Which of 14 crystals of space group P3m1 has a minimum direct gap of 0.5 eV, within 0.1 eV? To find out, we run HSE06 calculations in the unnamed code, one candidate per run. Before any of these calculations, the crystal structures had been relaxed with PBE, which is another method. For every candidate, we already know the mean atomic mass, listed here:

```
candidate,mean atomic mass (u)
Mg4SiSn3P8,46
Cd2TeSe,108
MgZnTe2,86
MgHgTeSe,108
GaInB2N4,33
Sn2PbTe2Se,130
Cd3SeS2,80
Mg4SiSn3N8,37
Sc2Al3BN6,22
YScInN3,48
Zn2TeSe,84
Mg3SeS2,36
Cd2Hg2SeS3,100
CdHgTeSe,130
```

Going by earlier results for crystals of space group P3m1, those whose mean atomic mass is higher mostly have a minimum direct gap that is smaller. That steers the next pick.

First up is Zn2TeSe, at 1.4 eV. The result exceeds the target, and the search turns to a higher mean atomic mass. The choice is Cd2TeSe, at 108 u, which yields 1.0 eV. The value is too high. A crystal with a higher mean atomic mass is taken next, Sn2PbTe2Se (130 u), and gives 0.5 eV. So the search is over, since this crystal is the one being looked for.